This search finds the pressure that gives Pt (fcc) a Debye temperature of 247.52 K, within 1.00 K. Each run is a PBEsol calculation in VASP. The accessible settings are limited to 0, 2.5, 5 and 10 GPa.

At 0 GPa, the first run yields 242.05 K. Starting from an end of the range gave a value that was too low. All remaining settings lie on one side, and 2.5 GPa is next. The result is 247.45 K. The result lies close enough to 247.52 K, within the tolerance, and the search is complete.